# SiGe7 (P-43m): biaxial strain in the (001) plane needed for a given mean nearest-neighbour distance

Target: mean nearest-neighbour distance of 2.4829 Å for SiGe7 (P-43m), within 0.0006 Å. Setting to vary: biaxial strain in the (001) plane. Calculations with GFN1-xTB in tblite. The available settings are -1.5, -1, -0.5 and 0 %. Nothing in between can be run.

At −1 % the value is 2.4787 Å. Value too low at this point. Stretching a crystal usually moves its atoms apart, so we try −0.5 % next. The run gives 2.4829 Å. This is within the tolerance of the target. The search ends.